The search covers 11 films with (001) faces, of which one with a band gap of 3.224 eV, to within 0.200 eV, is required. Each candidate is calculated individually with r2SCAN+D3(BJ)-ATM in the unnamed plane-wave code.

The table below lists the mean nearest-neighbour distance of each candidate, taken from earlier calculations.

| candidate | crystal structure | film | mean nearest-neighbour distance (Å) |
|---|---|---|---|
| ScN(001) | rock salt | 6.8 Å | 2.193 |
| Li2TiF6(001) | P4_2/mnm | 9.1 Å | 1.878 |
| HfN(001) | rock salt | 4.5 Å | 2.224 |
| ThGeO4(001) | I4_1/a | 14.3 Å | 1.864 |
| SiGeN2O(001) | P2_1 | 14.4 Å | 1.691 |
| Mg4VO5(001) | I4/m | 4.2 Å | 2.079 |
| BeAu(001) | P2_13 | 9.3 Å | 2.377 |
| LaScO3(001) | Pnma | 5.6 Å | 2.094 |
| SiO2(001) | P4_2/mnm | 6.7 Å | 1.696 |
| Zr5Si5S4O16(001) | – | 13 Å, S at the surface | 1.791 |
| RuSi(001) | P2_13 | 21.3 Å | 2.381 |

In earlier results for films with (001) faces, the mean nearest-neighbour distance and the band gap mostly move in opposite directions, those with a larger mean nearest-neighbour distance having a smaller band gap. This serves as a guide to the choice.

The first candidate is Mg4VO5(001), for which the band gap comes out as 0.266 eV.

Since the value falls short of the target, the next candidate should have a smaller mean nearest-neighbour distance. The choice falls on SiO2(001) (1.696 Å), which gives 3.296 eV.

With this value, the crystal meets the target of 3.224 eV and the search is complete after two runs.